Which strain along [11-20] under uniaxial stress gives AlN (wurtzite) a lattice thermal conductivity at 300 K of 296.3 W/(m K), to within 2.0 W/(m K)? PBEsol runs in Quantum ESPRESSO 7.5 settle this. The accessible settings are limited to 0, +1, +2 and +3 %.

At 0 % the first run gives 309.9 W/(m K). The value from the first run, taken at an end of the range, is too high. This leaves the settings on one side only, and +1 % comes next, giving 296.0 W/(m K). That is within the tolerance. The search stops here, after two runs. By interpolation, the setting for exactly 296.3 W/(m K) is about +0.98 %.